We want to find the biaxial strain in the (0001) plane at which Mg2AsCl (P3m1) has a density of 2.911 g/cm³, allowing 0.010 g/cm³ either way. Each run is a calculation with PBE+D3(BJ) in SIESTA. Runs are available at -2.4, -1.2, 0, +1.2 and +2.4 % and at no other settings.

A first calculation at +1.2 % yields 2.840 g/cm³. The value so far is too low. We know that stretching a crystal usually lowers its density, so the next setting to try is 0 %. It gives 2.889 g/cm³. The last step went the right way but not far enough, so we go further, to -2.4 %. This gives 2.992 g/cm³. The runs at -2.4 % and 0 % fall on either side of the target. We therefore try -1.2 %, which lies between them, and get 2.940 g/cm³. None of the available settings gives a result within the tolerance. The target of 2.911 g/cm³ falls between the results for -1.2 % and 0 %, which are neighbours. The closest is 0 %, with 2.889 g/cm³. Linear interpolation between the two results suggests the target would be met at about -0.5 %.

Below is the full list of runs from the steps above, kept in the order in which they were made.

```
strain (%)  density (g/cm³)
1.2                   2.840
0                     2.889
-2.4                  2.992
-1.2                  2.940
```